## A target maximum zone-centre phonon frequency without LO shift among crystals that contain silicon

Among 12 crystals that contain silicon, which has a maximum zone-centre phonon frequency without LO shift of 879 cm⁻¹? We accept a deviation of 30 cm⁻¹. The maximum zone-centre phonon frequency without LO shift comes from r2SCAN calculations in the unnamed plane-wave code, one candidate at a time. We already have the mean atomic mass for all candidates. The table lists it.

```
candidate,structure,mean atomic mass (u)
Pd3RuSi8,Pm-3m,53.75
MoSiC2,P6_3mc,37.01
Si4GeC5,I-4,24.50
SiGe3O8,Pmmm,31.16
SiC2,P3m1,17.37
TiMoSi2Ge2,F222,57.54
Si9Ge3N16,P1,24.81
Mg2SiGeO6,C2/m,24.53
ZrHfSi2O8,Cm,37.82
PtSi2,fluorite,83.75
Si7SnC8,P3m1,25.71
CaSi,Cmcm,34.08
```

In crystals that contain silicon, a higher mean atomic mass tends to come with a lower maximum zone-centre phonon frequency without LO shift. Earlier results show this, and it steers the next pick. The first candidate is PtSi2. Its maximum zone-centre phonon frequency without LO shift comes out as 302 cm⁻¹. Since the value is too low, the next candidate has a lower mean atomic mass. That is Pd3RuSi8, with 53.75 u. Its result is 384 cm⁻¹. The value is too low. Next comes Si4GeC5, whose mean atomic mass is lower, at 24.50 u. It gives 858 cm⁻¹. This crystal fits. No further candidate is needed.